The aim was to find, among 13 crystals that contain tin, a crystal with a minimum direct gap of 1.651 eV within 0.100 eV. Calculations used r2SCAN+D3(BJ) in GPAW, one candidate after another. All structures were first relaxed with PBEsol. The mean atomic mass of each candidate is known and given in the table.

| candidate | structure | mean atomic mass (u) |
|---|---|---|
| RbSnAs | P6_3mc | 93 |
| MgSnSeS | R3m | 64 |
| Si2SnO6 | C222 | 30 |
| CsSnAs | P6_3mc | 109 |
| SnO2 | rutile | 50 |
| SiGeSn2 | R3m | 85 |
| SnSiO4 | P6_3 | 35 |
| SnO2 | P3_221 | 50 |
| Si2Sn | P3m1 | 58 |
| KSnAs | P6_3mc | 78 |
| Cu2ZnSnS4 | I-42m | 55 |
| Li2ZnSnS4 | I-42m | 41 |
| RbLaSn2O6 | P4/mmm | 56 |

Earlier results for crystals that contain tin show that those with a higher mean atomic mass mostly have a smaller minimum direct gap. We used this to guide the choice.

CsSnAs was calculated first. It gives 0.551 eV. To raise the result, we chose RbSnAs, whose mean atomic mass is lower (93 u). This gives 0.638 eV. The result falls short of the target. KSnAs, with its lower mean atomic mass of 78 u, gives 0.813 eV. The value is too low. The next candidate, MgSnSeS, has a lower mean atomic mass of 64 u and gives 0.996 eV. The result falls short of the target. SnO2 (rutile), with its lower mean atomic mass of 50 u, gives 1.705 eV. It is therefore the crystal we were looking for. The search took five runs.